The aim was to find the strain along [010] under uniaxial stress for which Ti2VMoN2 (Imm2) has a volume per atom of 11.487 Å³, to a tolerance of 0.009 Å³. Calculations were carried out with LDA in CP2K. Runs are available at -1, 0, +1 and +2 % and at no other settings.

The first run was performed at 0 % and gave 11.430 Å³. The value obtained so far was too low. Since stretching a crystal usually gives it more volume, the next run used +2 %, which gave 11.515 Å³. A straight line through the last two points reaches the target at about +1.3 %. The nearest available setting is +1 %, which gave 11.470 Å³. Although the target of 11.487 Å³ is bracketed by the results for +1 % and +2 %, two neighbouring settings, neither lies within the tolerance, so the search stops without a match. The closest result is 11.470 Å³, obtained with +1 %. Interpolating linearly, the target would be reached at roughly +1.4 %.